Which biaxial strain in the (0001) plane yields a mean nearest-neighbour distance of 2.284 Å (within 0.002 Å) for Ti2AlC (P6_3/mmc)? We answer with LDA calculations in Quantum ESPRESSO. Runs are possible at -2, -1, 0, +1 and +2 %, and at no other setting.

We begin with 0 %. The result is 2.266 Å. We know that stretching a crystal usually moves its atoms apart. With the current value too low, this points to +1 %, which yields 2.275 Å. The last two runs, joined by a straight line, reach the target near +2.0 %. The run at +2 %, the nearest setting, returns 2.284 Å. With this run the target 2.284 Å is met within the tolerance. The search is complete after three runs.

Below, the runs appear in the order in which we perform them.

```
strain (%)  mean nearest-neighbour distance (Å)
0                                         2.266
1                                         2.275
2                                         2.284
```